### Selecting from crystals that contain ruthenium by density of states near the Fermi level

This search aims to identify, among 13 crystals that contain ruthenium, one whose density of states near the Fermi level equals 0.326 states/eV per atom within 0.030 states/eV per atom. The density of states near the Fermi level of each candidate is computed individually with PBEsol in Quantum ESPRESSO 7.5.

Earlier calculations provide the mean nearest-neighbour distance for every candidate. These values are given in the following table.

| candidate | structure | mean nearest-neighbour distance (Å) |
|---|---|---|
| LaRu2Si2 | I4/mmm | 2.544 |
| NiIrRu2 | P2/m | 2.618 |
| RuSi2 | fluorite | 2.437 |
| TiRu | P4/nmm | 2.517 |
| CoRuSi4 | R-3m | 2.301 |
| FeRu3 | P6_3/mmc | 2.555 |
| Ta2NbRu3 | P4/mmm | 2.682 |
| HgRu2Si | P4/mmm | 2.576 |
| CoRu | CsCl type | 2.500 |
| TiRu | Imma | 2.591 |
| HfNiRuSi2 | I-4m2 | 2.423 |
| RuAs | wurtzite | 2.343 |
| AlRuBi2O6 | R-3 | 2.020 |

Among crystals that contain ruthenium, earlier results indicate that a larger mean nearest-neighbour distance mostly goes with a higher density of states near the Fermi level. The search uses this as a guide.

Beginning with FeRu3, the calculation yields a density of states near the Fermi level of 0.862 states/eV per atom.

To bring the result down, a candidate with a smaller mean nearest-neighbour distance is needed. The next calculation is for CoRuSi4, with a mean nearest-neighbour distance of 2.301 Å, and gives 0.344 states/eV per atom.

This satisfies the tolerance, so the crystal is the one sought. The search required two runs in total.